### Searching crystals of space group R3 for a target band gap

The task is to find a crystal with a band gap of 2.276 eV, within 0.090 eV, among 11 crystals of space group R3. Calculations run one by one with RPBE in GPAW. Structures come from an earlier relaxation with PBE. Known mean atomic mass of each candidate:

| candidate | mean atomic mass (u) |
|---|---|
| YAl2InO6 | 35.37 |
| KLiTaNbO6 | 41.59 |
| Mg2SiSnO6 | 29.14 |
| Al3GaO6 | 24.67 |
| Mg2ZrSiO6 | 26.39 |
| LiTaNbAgO6 | 48.47 |
| Al2GaInO6 | 33.45 |
| Sc2AlInO6 | 32.77 |
| Li2TaAsO6 | 36.57 |
| AlGaIn2O6 | 42.23 |
| KLiTa2O6 | 50.39 |

Earlier results for crystals of space group R3 show a trend. Those with a higher mean atomic mass mostly have a smaller band gap. This guides the choice of the next candidate.

YAl2InO6 is calculated first. It gives 3.342 eV.

Too high. So the next pick has a higher mean atomic mass. LiTaNbAgO6, with 48.47 u, gives 2.278 eV.

This is the crystal the search was for. The search ends.